### Crystals of space group P-3m1 that contain sulfur with a given bulk modulus

Among 10 crystals of space group P-3m1 that contain sulfur, one with a bulk modulus of 64 GPa within 2 GPa is sought. MACE-MPA-0 calculations in MACE treat one candidate at a time.

Earlier calculations give the volume per atom of each candidate, listed below.

| candidate | volume per atom (Å³) |
|---|---|
| Sn3SeS2 | 26.00 |
| MgCdS2 | 19.50 |
| Zr2HfS6 | 18.43 |
| Ge3Se2S | 21.86 |
| Ge3SeS2 | 21.07 |
| Na3Bi2PS6 | 22.71 |
| CoNiS2 | 13.08 |
| Bi2SbTe2S | 30.11 |
| In3Te2S | 28.29 |
| Cd2PbS3 | 22.72 |

The candidates are crystals of space group P-3m1 that contain sulfur. Earlier results for crystals of space group P-3m1 that contain sulfur indicate that a larger volume per atom mostly comes with a lower bulk modulus, and this guides which candidate is tried.

First candidate: In3Te2S, giving 32 GPa.

The result falls short of the target. Next is Ge3Se2S, whose volume per atom is smaller at 21.86 Å³, and it gives 64 GPa.

The search stops here, since this crystal meets the target. Total: two runs.